Target: a mean nearest-neighbour distance of 2.581 Å, within 0.010 Å. Candidates: 10 crystals of space group P3m1 that contain phosphorus. I calculate them one by one with PBE+D3, in CP2K. The table gives the known mean atomic mass of every candidate.

\begin{tabular}{lr}
\hline
candidate & mean atomic mass (u) \\
\hline
Ga3SbAsP & 72.80 \\
GaBSbP3 & 49.20 \\
AlInAsP & 61.92 \\
B3SbAsP & 43.35 \\
In3AsP2 & 80.22 \\
Al3AsP2 & 36.30 \\
AlIn2AsP2 & 65.58 \\
Ga3AsP2 & 57.67 \\
GaIn2P3 & 65.38 \\
Ga2InP3 & 57.86 \\
\hline
\end{tabular}

Earlier results for crystals of space group P3m1 that contain phosphorus show that those with a higher mean atomic mass mostly have a larger mean nearest-neighbour distance. I use this to choose candidates.

Ga2InP3 comes first. It gives 2.402 Å. Too low a result was obtained, and the next candidate, Ga3SbAsP, was picked for its higher mean atomic mass of 72.80 u. Its result is 2.465 Å. That is below the target. Next is In3AsP2, with a higher mean atomic mass of 80.22 u. Result: 2.585 Å. That matches 2.581 Å, so the search ends here.